# The shear strain between [100] and [010] that gives B6P5N (Cm) a chosen minimum direct gap

Task: find the shear strain between [100] and [010] at which the minimum direct gap of B6P5N (Cm) reaches 2.355 eV, within 0.010 eV. Calculations with GFN1-xTB in tblite 0.8.0 answer this. Runs are possible only at 0, +1.5, +3 and +4.5 %.

The first run, at +4.5 %, gives 2.205 eV. Already at an end of the range, the first run gave a value that is too low. That leaves settings on one side only. Next is +1.5 %, which gives 2.458 eV. A straight line through the last two runs reaches the target near +2.7 %. The nearest available setting is +3 %, which gives 2.355 eV. Close enough to 2.355 eV. The search stops after three runs.